In this exercise we search among 10 point defects in crystals that contain tin for one whose defect formation energy is 4.276 eV within 0.400 eV. Each candidate is calculated in turn with r2SCAN in the unnamed code.

Earlier calculations give the maximum shift of a host atom of each candidate, as listed in the table below.

```
candidate   crystal structure                                             defect  max. shift of a host atom (Å)
Si4Ge5Sn                  R3m         Ge vacancy (site 2 of 5), cell of 29 atoms                            2.2
Sn4TeS7                     –  Sn vacancy (next to 6 S), sheet, cell of 35 atoms                            0.8
Ba3Sn2PbO9              P-3m1                       Sn vacancy, cell of 29 atoms                            0.2
Ba2ZrSnO6              P4/mmm                  Sn interstitial, cell of 31 atoms                            0.8
Ge3SnTe3Se                 Pm  Se-on-Te antisite (site 1 of 3), cell of 32 atoms                            0.1
CdSn3Se4                 R-3m  Cd-on-Sn antisite (site 2 of 2), cell of 32 atoms                            0.1
CuPd2Sn                P4/mmm                Cu-on-Sn antisite, cell of 32 atoms                            0.1
SiGe2Sn                  P3m1  Si-on-Ge antisite (site 4 of 4), cell of 32 atoms                            0.0
SnPb4TeSe4                 Cm  Pb-on-Se antisite (site 2 of 4), cell of 30 atoms                            0.1
Si3Ge3SnC                Pmm2                        C vacancy, cell of 31 atoms                            0.6
```

The search is guided by a trend seen in earlier results for point defects in crystals that contain tin. In these, the ones with a larger maximum shift of a host atom mostly have a higher defect formation energy as well. We start with the C vacancy in Si3Ge3SnC, for which the calculation gives 0.662 eV. That falls short, so we pick a candidate with a larger maximum shift of a host atom, namely the Sn vacancy in Sn4TeS7 (0.8 Å), which yields 4.127 eV. The result meets the condition, so this is the crystal sought, found after two runs.